# Matching a wanted band gap among crystals that contain indium

We look among 8 crystals that contain indium for a band gap of 1.4 eV, within 0.1 eV. The band gap is computed for a single candidate at a time, using r2SCAN in VASP 6.6.1. Before these calculations, the structures had been relaxed with PBE. The table below gives the mean atomic mass of each candidate, which is known in advance.

```
candidate  structure  mean atomic mass (u)
InNiCuSb        P2_1                  89.7
AlIn2N3        I-4m2                  49.8
AlInTe3     P6_3/mmc                 104.9
InAu9SnSb       P4mm                 177.3
Sc3InN4         Pmmm                  38.2
Ga3InN4        P-6m2                  47.5
InFeH2O4          Pm                  29.6
In2AsPO8          C2                  38.6
```

Earlier results for crystals that contain indium show a pattern. Those with a higher mean atomic mass mostly have a smaller band gap. This guides the choice of the next candidate.

The search begins with InNiCuSb. The calculation gives 0.0 eV.

The result is below the target. We turn to a crystal with a lower mean atomic mass: InFeH2O4, at 29.6 u. Its result is 1.4 eV.

This crystal is the one that was sought, and the search stops.